**Which of the crystals of space group P-43m has the wanted Debye temperature**

Question: which of 13 crystals of space group P-43m has a Debye temperature of 155.8 K, within 20.0 K? The Debye temperature is calculated with PBEsol in VASP, one candidate at a time. Table: mean nearest-neighbour distance for each candidate, from earlier calculations.

```
candidate,mean nearest-neighbour distance (Å)
Be4SeS3,2.12
Be4Te3Se,2.33
Si3SnC4,1.94
NbCu3Te4,2.59
NbCu3Se4,2.43
Be4Se3O,1.93
Ti4Pt4SnPb3,2.68
In4Sb3As,2.73
Mg3CdS4,2.46
MgCd3Te4,2.80
Y3ScNi4Bi4,2.72
AlIn3As4,2.54
NbCu3S4,2.32
```

Guide: among crystals of space group P-43m, earlier results link a larger mean nearest-neighbour distance with a lower Debye temperature in most cases. The first candidate is NbCu3Te4. Its Debye temperature comes out as 215.2 K. To lower the result, the next crystal has a larger mean nearest-neighbour distance: Ti4Pt4SnPb3, 2.68 Å, giving 252.4 K. Ti4Pt4SnPb3 moved the result away from the target, against the rule of thumb. So mean nearest-neighbour distance is not all that counts. The search continues. Since the value is too high, the next candidate has a larger mean nearest-neighbour distance: MgCd3Te4, with 2.80 Å. Result: 162.6 K. MgCd3Te4 gives 162.6 K and meets the target. In all, three runs were needed.